Out of 12 point defects in crystals that contain sulfur, we want the one with a change in volume per atom of -2.1 %, within 0.2 %. Calculations use PBEsol in the unnamed code and treat one candidate at a time.

Earlier calculations give the distance to the site's neighbours of each candidate, as listed in the table below.

| candidate | crystal structure | defect | mean distance to neighbours (Å) |
|---|---|---|---|
| V5S4 | I4/m | C-doped, cell of 27 atoms | 2.15 |
| FePS | P2_1/c | 25% Si | 2.29 |
| CdCu2SiS4 | Pmn2_1 | Ag-doped, cell of 32 atoms | 2.49 |
| InAgS2 | P3m1 | Ti-doped, cell of 36 atoms | 2.33 |
| Cu3PS4 | Pmn2_1 | Sb-doped, cell of 32 atoms | 2.48 |
| Cu2GeTeS2 | Imm2 | As-doped, cell of 30 atoms | 2.36 |
| BeAg2SiS4 | I-4 | B-doped, cell of 40 atoms | 1.94 |
| TiS | WC type | P-doped, cell of 54 atoms | 2.45 |
| In2S3 | R-3c | Ge-doped, cell of 30 atoms | 2.69 |
| ThS2 | Pnma | Sb-doped, cell of 24 atoms | 3.28 |
| Ag3AsS4 | Pmn2_1 | Se-doped, cell of 32 atoms | 2.55 |
| MgCdSeS | Pmm2 | Te-doped, cell of 32 atoms | 2.74 |

Previous results for point defects in crystals that contain sulfur indicate that the change in volume per atom is mostly larger when the distance to the site's neighbours is larger. That helps us choose among the candidates.

The first calculation, for Te-doped MgCdSeS, gives 1.4 %. The value exceeds the target, so C-doped V5S4, with a smaller distance to the site's neighbours of 2.15 Å, comes next and gives -1.6 %. A straight line through the last two results puts the target at a distance to the site's neighbours of about 2.05 Å. Of the crystals left, B-doped BeAg2SiS4 comes nearest (1.94 Å), and it gives -2.2 %. We have found the crystal we were looking for, after three runs.